### Which biaxial strain in the (010) plane gives MgHfSi2O7 (C2) the wanted density

Here is how I found the biaxial strain in the (010) plane at which MgHfSi2O7 (C2) has a density of 4.795 g/cm³, to within 0.010 g/cm³. All runs were done with r2SCAN+D3(BJ)-ATM in the unnamed plane-wave code. Bear in mind that the calculations can be set up at -2.4, -1.2, 0, +1.2 and +2.4 % and at no other settings.

To begin with I tried 0 %, which gave 4.929 g/cm³.

Since the value was too high and stretching a crystal usually lowers its density, the sensible next step was +2.4 %. It gave 4.798 g/cm³.

Since this lies within the tolerance, the search was complete after two runs.